Crystals that contain magnesium screened for a given minimum direct gap

The question is which of 10 crystals that contain magnesium has a minimum direct gap of 1.737 eV, within 0.100 eV. The minimum direct gap is calculated for one candidate at a time with AM05 in Quantum ESPRESSO 7.5. All structures had been relaxed beforehand, with PBE.

The candidates are listed with their known mean atomic mass.

\begin{tabular}{lrr}
\hline
candidate & structure & mean atomic mass (u) \\
\hline
BaMg2P2 & P-3m1 & 50 \\
MgZnF4 & Cmmm & 28 \\
MgO & rock salt & 20 \\
MgTi2O5 & Cmcm & 25 \\
MgZnCdO3 & Imm2 & 42 \\
Mg3ZnO4 & R3m & 25 \\
MgPbC2N4 & C2/m & 39 \\
MgSnC2N4 & C2/m & 28 \\
Mg2ZrHfO6 & P4/mmm & 41 \\
MgZn2CdS4 & P3m1 & 49 \\
\hline
\end{tabular}

Among crystals that contain magnesium, a higher mean atomic mass has mostly been found together with a smaller minimum direct gap in earlier results. The choice of the next candidate was guided by this. MgZnF4 is calculated first, and its minimum direct gap comes out as 4.794 eV. The value lies above the target, and a candidate with a higher mean atomic mass is taken: BaMg2P2 (50 u), which gives 1.739 eV. This crystal is therefore the one that was sought, and the search ends after two runs.